The target is a strain normal to the plane of -1.2 % ± 0.1 % for Ta3AlC2 (P6_3/mmc). The biaxial strain in the (10-10) plane is varied and each setting is evaluated with r2SCAN in the unnamed plane-wave code. Calculations are available only at the following settings: -2.4, -1.2, +1.2 and +2.4 %.

Starting at -1.2 %, the calculation returns 0.7 %. The result so far is too high. Given that a crystal that is stretched in a plane usually gets thinner across it, +2.4 % is chosen next and yields -1.2 %. With this result inside the tolerance, the search concludes after two runs.